# Which of the films with (11-20) faces that contain tellurium has the wanted electron affinity

We look for a crystal with an electron affinity of 4.21 eV, allowing 0.02 eV, among 10 films with (11-20) faces that contain tellurium. One candidate at a time is calculated with LDA in VASP 6.6.1. Previous calculations provide the band gap of each candidate. They are listed in the table below.

| candidate | crystal structure | film | band gap (eV) |
|---|---|---|---|
| CdSnTe2(11-20) | R-3m | 4.3 Å | 0.70 |
| Be2Cd2HgTe5(11-20) | R3m | 6.4 Å | 1.23 |
| MgCdTe2(11-20) | P3m1 | 4.5 Å | 2.55 |
| CdHgTeSe(11-20) | P3m1 | 4.4 Å | 1.73 |
| Hg2TeSe(11-20) | P3m1 | 4.4 Å | 1.46 |
| SnPbTe2(11-20) | R-3m | 8.9 Å | 0.53 |
| Hg2TeS(11-20) | R3m | 6.5 Å | 0.72 |
| HgCdTe2(11-20) | P3m1 | 6.8 Å | 1.40 |
| CdPbTe2(11-20) | R-3m | 4.4 Å | 0.92 |
| CdHgTeS(11-20) | P3m1 | 6.5 Å | 1.31 |

Earlier data on films with (11-20) faces that contain tellurium show a tendency that helps here. Those with a larger band gap mostly have a smaller electron affinity, and the next candidate is chosen accordingly. For HgCdTe2(11-20), the first candidate, the calculated electron affinity is 4.06 eV. The value is too low. A smaller band gap should help, so Be2Cd2HgTe5(11-20) (1.23 eV) is next. Its result is 4.20 eV. This is close enough to 4.21 eV, so this crystal is the answer to the search.